The question is which of 13 bismuth-doped crystals has a change in volume per atom of 7.962 %, within 0.400 %. We calculate the change in volume per atom with MACE-MPA-0 in MACE, one candidate at a time.

Below are the values of distance to the site's neighbours for all candidates, as obtained in earlier calculations.

| candidate | crystal structure | defect | mean distance to neighbours (Å) |
|---|---|---|---|
| ZrO2 | P4_2/nmc | Bi-doped, cell of 24 atoms | 2.270 |
| TiO2 | P4_2/mnm | Bi-doped, cell of 24 atoms | 2.281 |
| Zn3Cd8HgSe10S2 | P1 | Bi-doped, cell of 24 atoms | 2.744 |
| SiGe6C | P3m1 | Bi-doped, cell of 32 atoms | 2.626 |
| Au5Sn | R32 | Bi-doped, cell of 24 atoms | 3.066 |
| ZrHfO4 | Pban | Bi-doped, cell of 24 atoms | 2.298 |
| PbTe | rock salt | Bi-doped, cell of 32 atoms | 3.256 |
| Sr2ZnN2 | I4/mmm | Bi-doped, cell of 25 atoms | 2.797 |
| Zn2Sn3O8 | P6_3mc | Bi-doped, cell of 26 atoms | 2.438 |
| Sr3HfTi2O9 | P-3m1 | Bi-doped, cell of 30 atoms | 2.233 |
| SiO2 | C2/c | Bi-doped, cell of 36 atoms | 2.161 |
| Si3SnC4 | P-43m | Bi-doped, cell of 64 atoms | 2.199 |
| Cu2ZnSnS4 | I-42m | Bi-doped, cell of 32 atoms | 2.717 |

For bismuth-doped crystals, previous results suggest that the distance to the site's neighbours and the change in volume per atom tend to move in opposite directions: a larger distance to the site's neighbours mostly means a smaller change in volume per atom. The search makes use of this.

A first run for Bi-doped Sr3HfTi2O9 yields 6.801 %. That is too low, so the next candidate should have a smaller distance to the site's neighbours. We chose Bi-doped SiO2, whose distance to the site's neighbours is 2.161 Å, and it gives 8.217 %. This crystal is the one we were looking for, so the search stops here.